We search 11 crystals that contain nitrogen for a crystal whose bulk modulus is 114.12 GPa to within 2.00 GPa. Each candidate is calculated separately with PET-OMat-S+D3(BJ), using UPET 0.3.1. The volume per atom of each candidate is known from earlier calculations and is listed in the table below.

| candidate | structure | volume per atom (Å³) |
|---|---|---|
| Sc3In2N5 | I4/mmm | 11.853 |
| Sc2AlN3 | R3 | 12.257 |
| Si2GeN4 | P2_1/m | 11.094 |
| Hf2CN4 | P-3m1 | 12.187 |
| YInN2 | I4_1/amd | 13.633 |
| Si3Sn3N8 | C2 | 12.178 |
| YInN2 | P-4m2 | 16.888 |
| ScInN2 | Pmmn | 11.965 |
| AlIn3N4 | P-43m | 14.227 |
| YScInN3 | Cmmm | 12.866 |
| Sc6GaIn2N9 | P-31m | 11.381 |

We can use a trend from earlier results for crystals that contain nitrogen: those with a larger volume per atom mostly show a lower bulk modulus.

We start with Sc2AlN3, which gives 151.34 GPa. This is too high, so we move to a crystal with a larger volume per atom: AlIn3N4, with 14.227 Å³. It gives 141.90 GPa. The value is too high. YInN2 (P-4m2), whose volume per atom is larger at 16.888 Å³, comes next and gives 115.26 GPa. This crystal meets the target within the tolerance, and no further candidates need to be checked.